Screening films that contain gallium for a chosen ionisation energy

Which of 9 films that contain gallium has an ionisation energy of 4.666 eV, within 0.060 eV? To answer this, the ionisation energy was calculated one candidate at a time using PBEsol in Quantum ESPRESSO 7.5.

From earlier calculations, the band gap is available for every candidate, as shown in the following table.

```
candidate	crystal structure	film	band gap (eV)
Al5GaN6(10-10)	P31m	14.1 Å	2.957
ScGaN2(11-20)	P3m1	10.1 Å	1.952
GaIn3As2P2(010)	Cm	10.4 Å	0.870
Al3GaBiAs3(11-20)	R3m	10.3 Å	0.277
Al2GaInP4(11-20)	P3m1	3.9 Å	2.009
AlGa2Sb3(010)	Imm2	13.0 Å	0.502
Sc2GaInN4(110)	P4/mmm	4.5 Å	0.249
Ga2O3(0001)	R-3c	13.5 Å	2.812
Al2Ga2AsP2Cl3(100)	–	10 Å, As at the surface	1.301
```

Earlier results for films that contain gallium show that those with a larger band gap mostly also have a higher ionisation energy, and this trend was used to guide the choice of candidates.

The first calculation was done for Al2Ga2AsP2Cl3(100), and the result is 5.362 eV. Because the last result is too high, AlGa2Sb3(010) was taken next, as its band gap of 0.502 eV is smaller, and the calculation gives 4.637 eV. That is within the tolerance, which identifies this crystal as the one being searched for.